# Which of the crystals of space group Pmm2 has the wanted formation energy

The task: among 12 crystals of space group Pmm2, find a crystal with a formation energy of -1.5073 eV/atom, within 0.0600 eV/atom. GPAW 26.7.0 with PBEsol calculates one candidate after another. The table below lists the mean atomic mass of each candidate, which is already known:

```json
[
  {"candidate": "VSn2SbO6", "mean atomic mass (u)": 50.61},
  {"candidate": "Ge2SnPb", "mean atomic mass (u)": 117.79},
  {"candidate": "Ti2TaNbN4", "mean atomic mass (u)": 53.20},
  {"candidate": "Ga2BiSb", "mean atomic mass (u)": 117.55},
  {"candidate": "Al8Co3Cu3Pt2", "mean atomic mass (u)": 60.84},
  {"candidate": "NiAg5Sn2", "mean atomic mass (u)": 104.43},
  {"candidate": "Ta2NbMoP4", "mean atomic mass (u)": 84.33},
  {"candidate": "ScAlTe2H2", "mean atomic mass (u)": 54.86},
  {"candidate": "Na2Mg2GeSe", "mean atomic mass (u)": 41.03},
  {"candidate": "Co2NiPtSi4", "mean atomic mass (u)": 60.50},
  {"candidate": "NbV2WSi4", "mean atomic mass (u)": 61.37},
  {"candidate": "MgZnHg2S4", "mean atomic mass (u)": 77.39}
]
```

Among crystals of space group Pmm2, a higher mean atomic mass mostly goes with a higher formation energy, as earlier results show. The search uses this to choose its candidates. A first calculation for NbV2WSi4 yields -0.3162 eV/atom. This is too high, so the next candidate has a lower mean atomic mass: VSn2SbO6, with 50.61 u. It gives -1.5119 eV/atom. So the search ends here, with the crystal it looks for.